The task is to find the biaxial strain in the (0001) plane at which Ti (hcp) has a basal-plane product of resistivity and mean free path of 11.86 ×10⁻¹⁶ Ω m². A result within 0.03 ×10⁻¹⁶ Ω m² counts. We use PBEsol in the unnamed plane-wave code. Our choice is limited to -1.6, -0.8, 0, +0.8 and +1.6 %. Any other setting is outside what we can compute.

The first run is at 0 %. It gives 12.40 ×10⁻¹⁶ Ω m². The value is above the target. With a single point we cannot yet see the direction. We try -0.8 %. The result is 12.55 ×10⁻¹⁶ Ω m². The last step went the wrong way. So we go to the other side, to +0.8 %. It gives 11.97 ×10⁻¹⁶ Ω m². We are closer, yet not there. Going further, to +1.6 %, we get 11.80 ×10⁻¹⁶ Ω m². No setting reaches the target. The target of 11.86 ×10⁻¹⁶ Ω m² lies between the results for +0.8 % and +1.6 %, which are neighbours, but neither is within the tolerance. The closest is +1.6 %, with 11.80 ×10⁻¹⁶ Ω m². A straight line between the two results reaches the target at about +1.32 %.